Among 15 crystals of two elements, which one reaches a density of 16.167 g/cm³ within 0.500 g/cm³? The density is calculated for a single candidate at a time, using PBE in the unnamed code. The mean atomic mass of each candidate is already known and is listed below.

| candidate | structure | mean atomic mass (u) |
|---|---|---|
| Zr5Cl | F222 | 81.93 |
| In3As | P4/mmm | 104.85 |
| Mg2O | Pmm2 | 21.54 |
| CuPt2 | P6/mmm | 151.24 |
| Ta2N | I4/mmm | 125.30 |
| AlAs4 | P2_1/c | 65.33 |
| Mg8O7 | P1 | 20.43 |
| Ge4P | I-43m | 64.30 |
| LiI | rock salt | 66.92 |
| SiC7 | P1 | 14.02 |
| Ga3Se2 | P-3m1 | 73.42 |
| Si3O2 | P4mm | 23.25 |
| AsTe2 | R-3m | 110.04 |
| Sr3Ag | Cu3Au type | 92.68 |
| ScSi2 | I4/mmm | 33.71 |

Previous results for crystals of two elements point to a simple trend, in which those with a higher mean atomic mass mostly also have a higher density. The choice of candidates follows this trend.

For the first candidate, SiC7, the calculation gives 3.367 g/cm³. Since this falls short, the next candidate should have a higher mean atomic mass. We take Ta2N, with 125.30 u, and get 15.788 g/cm³. With this result inside the tolerance, the search has found its crystal after two runs.